In this example, the question is which of 14 crystals that contain ruthenium has a density of states near the Fermi level of 1.04 states/eV per atom, within 0.04 states/eV per atom. We calculate the density of states near the Fermi level for one candidate at a time, using TPSS in VASP. As a preparation step, all crystal structures were relaxed with PBE.

The following table shows the mean atomic mass of each candidate, known in advance.

```
candidate    structure  mean atomic mass (u)
Co2RhRu             Cm                 80.46
Sr2TiRuO6       P4/mmm                 42.02
La2AlRuO6       P4/mmm                 50.19
TaRuN2           P-6m2                 77.51
AlCdCoRu          P4mm                 74.85
TiRuPb2O6       P4/mmm                 65.93
MnNi4Pt2Ru        Pmm2                 97.62
Al2RhRu         P4/mmm                 64.49
Ni3RuSi2Ge2         Pm                 59.82
RuMoN2           P-6m2                 56.26
NiPdRuSi6         I4mm                 48.30
NiRuSi4         P4/mmm                 45.35
Pt2Ru        CdI2 type                163.74
NiIrRuSi6         I4mm                 57.83
```

Here a trend helps: among crystals that contain ruthenium, a higher mean atomic mass mostly goes with a higher density of states near the Fermi level, according to earlier results. This guides which candidate to try next. The first candidate is NiRuSi4, and its density of states near the Fermi level comes out as 0.35 states/eV per atom. Because the result is too low, we choose MnNi4Pt2Ru, whose mean atomic mass of 97.62 u is higher. Its result is 1.06 states/eV per atom. That value is close enough to the target of 1.04 states/eV per atom, and this crystal is the one the search was after. It took two runs.